Task: find the biaxial strain in the (0001) plane at which the minimum direct gap of ScGa2InO6 (R3) reaches 2.970 eV, within 0.020 eV. Each trial is a PBEsol calculation in VASP 6.6.1. Keep in mind that calculations are possible at -1.5, -0.75, 0, +0.75 and +1.5 % only.

Starting at +0.75 %, the result is 2.823 eV.
The value is too low. One run alone does not tell the direction, so we try +1.5 % next and get 2.670 eV.
From a linear estimate based on the last two runs, the target lies near +0.03 %. The closest setting we can use is 0 %, giving 2.967 eV.
This result lies within the tolerance, and the search ends here.